## Looking among crystals of space group Cmme for a given longitudinal speed of sound

The target is a longitudinal speed of sound of 4.0 km/s, within 0.1 km/s, and the candidates are 13 crystals of space group Cmme. Calculations with PET-OMat-S in UPET are run for one of them at a time. The table below gives the mean nearest-neighbour distance of the candidates, as found in earlier calculations.

```
candidate,mean nearest-neighbour distance (Å)
MnFeCo,2.43
HfCoPtSi2,2.41
VMoSi4,2.57
LiSbSe2,2.82
ScGeBiTe4,2.96
HfCoRuSi2,2.40
HfCoPdSi2,2.41
HfCoIrSi2,2.41
ScGeSbSe4,2.77
Mg3SbAs,2.72
VMoGe4,2.68
HfCoNiSi2,2.37
Al2CuRu,2.56
```

Earlier results for crystals of space group Cmme show that those with a larger mean nearest-neighbour distance mostly have a lower longitudinal speed of sound, and this guides the choice.

1. The search begins with MnFeCo, whose longitudinal speed of sound turns out to be 5.4 km/s.
2. Since the value is too high, we pick a candidate with a larger mean nearest-neighbour distance. That is VMoGe4, at 2.68 Å, which yields 6.0 km/s.
3. The result for VMoGe4 moved away from the target, against the rule of thumb, so the mean nearest-neighbour distance is not all that counts. We continue with the search. Since the value is too high, we pick a candidate with a larger mean nearest-neighbour distance. That is ScGeBiTe4, at 2.96 Å, which yields 3.5 km/s.
4. Since the value is too low, we pick a candidate with a smaller mean nearest-neighbour distance. That is LiSbSe2, at 2.82 Å, which yields 4.0 km/s.

With this crystal the target of 4.0 km/s is met, and the search ends after four runs.